Using PET-MAD-S 1.6 in UPET, we look for the share of In replaced by Ga at which the volume per atom of LaInPt (P-62m) equals 22.60 Å³ to within 0.10 Å³. We can run the calculation at 0, 33.3, 66.7 and 100 %, and at no other setting.

At 100 %, the first calculation gives 21.97 Å³. Since the first run, at the very edge of the range, fell short of the target, the search could only move one way. The run at 66.7 % followed and returned 22.60 Å³. This meets the target of 22.60 Å³ within the tolerance, so no further runs are needed.